At which share of V replaced by W does Ti3V2Si3 (P6_3/mcm) reach a lattice parameter c of 5.01 Å, within 0.01 Å? This is determined by calculations with r2SCAN in VASP 6.6.1. The permitted settings are 0, 25, 50, 75 and 100 %. No other values can be requested.

Starting value: 4.97 Å at 25 %. Below target, direction unknown. Next run at 0 %: 4.92 Å. A straight line through the last two runs reaches the target at about 45 %. The nearest available setting is 50 %, which gives 5.01 Å. That lies within the tolerance, so no further runs are made.